# Search among crystals of space group P-6m2 for a target mean nearest-neighbour distance

Which of 8 crystals of space group P-6m2 has a mean nearest-neighbour distance of 2.326 Å, within 0.030 Å? The mean nearest-neighbour distance is calculated with rev-vdW-DF2 in VASP, one candidate at a time. Before starting, the mean atomic mass of each crystal is available, as follows.

| candidate | mean atomic mass (u) |
|---|---|
| TaMoTe2Se2 | 115.0 |
| HgSiPN | 68.4 |
| VWMo2S8 | 56.9 |
| B2SbN3 | 30.9 |
| WMoTe4 | 131.7 |
| SiSnC2 | 42.7 |
| NbPtSe2S2 | 85.0 |
| Ta3MoTe8 | 138.3 |

For crystals of space group P-6m2, a higher mean atomic mass has mostly gone with a larger mean nearest-neighbour distance in earlier results. This guides the choice here. Run 1: B2SbN3, with a mean nearest-neighbour distance of 1.755 Å. Since the last result is too low, tried NbPtSe2S2 (a higher mean atomic mass, 85.0 u) and got 2.522 Å. From a linear estimate the target should lie at a mean atomic mass of about 71.2 u. The nearest candidate still untried is HgSiPN, at 68.4 u, which gives 2.192 Å. Search closed without a match. Going by the results so far and the rule used to guide the search, the crystal sought should have a mean atomic mass between 68.4 u and 85.0 u, but none of the untried candidates falls in that range. Closest result: HgSiPN, at 2.192 Å.